To find the pressure that gives HfTi4Se10 (P-3m1) a change in volume per atom of -10.0 % (within 0.3 %), we ran a series of PBE+D3(BJ) calculations in GPAW. For this question, the choice is limited to 1.5, 3, 4.5 and 6 GPa, since those are the only settings at which runs are possible.

The first run, at 1.5 GPa, gives -3.2 %. Starting from an extreme setting, the first result was too high. Settings on that side are exhausted by definition, so we move inward to 4.5 GPa. The result there is -7.9 %.

A straight line through the last two runs reaches the target at about 5.8 GPa. The nearest available setting is 6 GPa, which gives -9.8 %. That result is close enough to the target, and the search ends.